At what share of Si replaced by Ge does the lattice parameter a of Si (I4/mmm) come to 6.60 Å, to within 0.01 Å? I looked for it with CHGNet 0.3.0, run in the chgnet package. I can only run it at 0, 37.5, 62.5, 87.5 and 100 %.

I started at 62.5 %. That gives 6.84 Å. That is too high. One run doesn't show which way to go, so I made a second one at 37.5 %. It gives 6.75 Å. That step went the right way but not far enough. So I went further, to 0 %. It gives 6.60 Å. This one is within the tolerance. The search is finished.